To find the shear strain between [001] and [010] at which Ge2SiN4 (P2_1/m) attains an effective hole mass of 1.332 mₑ, within 0.005 mₑ, we performed a series of PBEsol calculations with VASP. Since runs are possible only at 0, +2.25, +4.5 and +6.75 %, the answer is restricted to these values.

Starting at +4.5 %, we obtain 1.270 mₑ. The value is below the target, but a single point cannot reveal which way to move, so a further calculation at +6.75 % was performed. It gives 1.256 mₑ. The value moved away from the target with the last step, so a run on the opposite side, at +2.25 %, was carried out and gives 1.335 mₑ. This is close enough to the target of 1.332 mₑ to fall within the tolerance, which ended the search. An interpolation between the calculated points places the exact value of 1.332 mₑ at approximately +2.35 %.